Calculations with PBE+D3(BJ) in Quantum ESPRESSO are used to find the biaxial strain in the (0001) plane that brings the mean nearest-neighbour distance of Bi8Te9 (R-3m) to 3.109 Å, within 0.001 Å. Calculations are available only at the following settings: 0, +0.75, +1.5 and +2.25 %.

At 0 %, the first run yields 3.103 Å. It is known that stretching a crystal usually moves its atoms apart. As the value is too low, the search moves to +0.75 % and obtains 3.109 Å. The value falls inside the tolerance around the target, 3.109 Å, and the search ends.